## A target defect formation energy among silicon interstitials in crystals that contain silicon

The target is a defect formation energy of 2.52 eV, within 0.20 eV. The candidates are 10 silicon interstitials in crystals that contain silicon. Each is calculated in turn with r2SCAN in VASP.

The table gives the maximum shift of a host atom for each candidate. These values come from earlier calculations.

| candidate | crystal structure | defect | max. shift of a host atom (Å) |
|---|---|---|---|
| MgSiAs2 | I-42d | Si interstitial, cell of 33 atoms | 0.713 |
| Si5Ge7 | Pm | Si interstitial, cell of 25 atoms | 1.133 |
| LaRhSi3 | I4mm | Si interstitial, cell of 26 atoms | 1.051 |
| Si5C | P2/m | Si interstitial, cell of 25 atoms | 1.456 |
| Si | diamond | Si interstitial, cell of 55 atoms | 0.082 |
| SiC | P6_3mc | Si interstitial, cell of 33 atoms | 0.198 |
| Si5Ge2SnC4 | Cm | Si interstitial, cell of 25 atoms | 1.127 |
| Si5GeN8 | Pm | Si interstitial, cell of 29 atoms | 0.265 |
| Ti2PdIrSi4 | Pm | Si interstitial, cell of 33 atoms | 1.227 |
| BaSi6N8O | Imm2 | Si interstitial, cell of 33 atoms | 0.679 |

For silicon interstitials in crystals that contain silicon, maximum shifts of a host atom and defect formation energies mostly move in opposite directions in earlier results. So a larger maximum shift of a host atom points to a lower defect formation energy. The choice follows this rule.

The Si interstitial in SiC is calculated first. Its defect formation energy is 10.53 eV.

The value is too high. We choose the Si interstitial in Si5C, whose maximum shift of a host atom is larger, at 1.456 Å. It returns 1.66 eV.

The last two results define a straight line. It reaches the target at a maximum shift of a host atom of roughly 1.334 Å. The nearest candidate left is the Si interstitial in Ti2PdIrSi4, at 1.227 Å, which gives 1.41 eV.

The value for the Si interstitial in Ti2PdIrSi4 moved further from the target. The tendency with maximum shift of a host atom does not hold here. The search proceeds. A crystal with a smaller maximum shift of a host atom is required, as the last value is too low. The Si interstitial in LaRhSi3, whose maximum shift of a host atom is 1.051 Å, yields 2.59 eV.

The result meets 2.52 eV. So this crystal is the answer.